## Searching crystals of space group R-3m that contain platinum for a given elastic constant C11

This section looks for one among 9 crystals of space group R-3m that contain platinum with an elastic constant C11 of 367 GPa, within 9 GPa. Candidates are calculated one at a time with PET-OMat-S in UPET 0.3.1. Below, the volume per atom of each candidate is given. All values stem from earlier calculations.

| candidate | volume per atom (Å³) |
|---|---|
| Pt4GeSe5 | 19.07 |
| Li2Al4NiPt | 13.42 |
| Pt4GeTe5 | 22.54 |
| Ni4Pt | 12.04 |
| Pt4GeS5 | 16.55 |
| Ni2PtRu | 12.92 |
| Li2NiAg4Pt | 15.51 |
| Ni4PdPt | 13.37 |
| Ni2PdPt | 13.37 |

Among crystals of space group R-3m that contain platinum, the volume per atom and the elastic constant C11 mostly move in opposite directions. So a larger volume per atom points to a lower elastic constant C11. This guides the next choice.

First, Pt4GeS5 is calculated. The result is 160 GPa. This falls short of the target. The next crystal, Ni4Pt, has a smaller volume per atom of 12.04 Å³. Its result is 365 GPa. This crystal fits. Two runs were made in all.